### The minimum optical phonon frequency across crystals that contain aluminium and the search for a desired value

There are 13 crystals that contain aluminium to choose from, and the aim is a minimum optical phonon frequency of 120.4 cm⁻¹, within 6.0 cm⁻¹. Each candidate's minimum optical phonon frequency is computed separately at the PET-OMAD-S level in UPET. Earlier calculations give the volume per atom of each candidate, as listed in the table below.

```
candidate     structure  volume per atom (Å³)
Al3Ga2In2As7      I-4m2                24.281
AlCN2          P6_3/mmc                 8.869
VAlC2              P3m1                10.405
AlGa2In3Sb6          Cm                31.563
Al2GaAs3             Cc                22.859
ScAlMgO4            R3m                10.764
AlWAsC             P3m1                16.057
K4AlAgSn2          C2/m                34.282
Mg4AlSb            R-3m                24.852
Al3Cu            P4/mmm                14.590
AlCoCu2          P4/mmm                11.382
TiAl2Ru3         P4/mmm                13.455
Al2In3SbN4           Cm                16.033
```

Among crystals that contain aluminium, a larger volume per atom has generally gone together with a lower minimum optical phonon frequency in earlier results. The search makes use of this. The calculation for AlGa2In3Sb6, the first candidate, yields 31.3 cm⁻¹. As the result falls short of the target, the next candidate should have a smaller volume per atom. AlWAsC, with 16.057 Å³, yields 82.9 cm⁻¹. To raise the result, a candidate with a smaller volume per atom is needed, and VAlC2 (10.405 Å³) is calculated next, giving 147.7 cm⁻¹. Of the candidates not yet calculated, TiAl2Ru3, with a volume per atom of 13.455 Å³, lies nearest to the linear estimate of 12.786 Å³. It gives 119.2 cm⁻¹. As the value lies within the tolerance of the target, this crystal is the one sought, found after four runs.